### Search over biaxial strain in the (001) plane for a given volume per atom of ZrNbF6 (Fm-3m)

The aim of this series of runs is to find the biaxial strain in the (001) plane at which the volume per atom of ZrNbF6 (Fm-3m) reaches 16.506 Å³, within 0.100 Å³. Each run is a PBEsol calculation in GPAW 26.7.0. Runs can be carried out at -3, -1.5, 0, +1.5 and +3 % and at no other settings.

A first calculation at −1.5 % returns 17.001 Å³. The value so far was too high, and since stretching a crystal usually gives it more volume, the search moved to −3 %, which gave 16.528 Å³. The value of 16.528 Å³ obtained at −3 % meets the target, so the search stops here after two runs.